The aim was to find which of 11 films with (110) faces that contain nitrogen had a band gap of 0.58 eV, within 0.10 eV. The band gap was calculated with PBE in VASP 6.6.1 for one candidate at a time. For each candidate, the mean nearest-neighbour distance obtained in earlier calculations is listed in the table that follows.

```
candidate,crystal structure,film,mean nearest-neighbour distance (Å)
Al2Ga2PN3(110),Fmm2,9.5 Å,1.9349
ZrInCN(110),P4/mmm,7.0 Å,2.2459
LiPN2(110),I-42d,4.8 Å,1.6902
Sc2Al2InN5(110),C2/m,5.9 Å,1.9299
FeN(110),zinc blende,10.5 Å,1.7991
YN(110),rock salt,5.2 Å,2.3739
LiZnN(110),half-Heusler,10.4 Å,2.0692
AlN(110),zinc blende,9.3 Å,1.8552
Si2N2O(110),Cmc2_1,9.4 Å,1.6611
Fe2NiNO(110),I4mm,4.0 Å,1.9071
MgHfN2(110),I-42d,6.9 Å,2.0168
```

Earlier work on films with (110) faces that contain nitrogen had shown a general tendency for a larger mean nearest-neighbour distance to accompany a smaller band gap, and the search followed this tendency.

AlN(110) was calculated first, and its band gap was found to be 2.57 eV.

To lower the result, a candidate with a larger mean nearest-neighbour distance was selected, namely LiZnN(110) (2.0692 Å). It gave 0.54 eV.

The crystal was therefore the one sought, and the search concluded.